The question was at which biaxial strain in the (001) plane the strain normal to the plane of WMoSi4 (P2) would be -0.796 %, with a tolerance of 0.200 %. It was answered by runs with PBEsol in Quantum ESPRESSO 7.5. The available settings were limited to -3, -1.5, +1.5 and +3 %, and no runs were made at other values.

The run at -1.5 % came first and gave 0.974 %.

+1.5 % was tried next and gave -0.910 %. It had been chosen because the value was too high and because a crystal that is stretched in a plane usually gets thinner across it.

This lay within the tolerance, and no further settings were tried.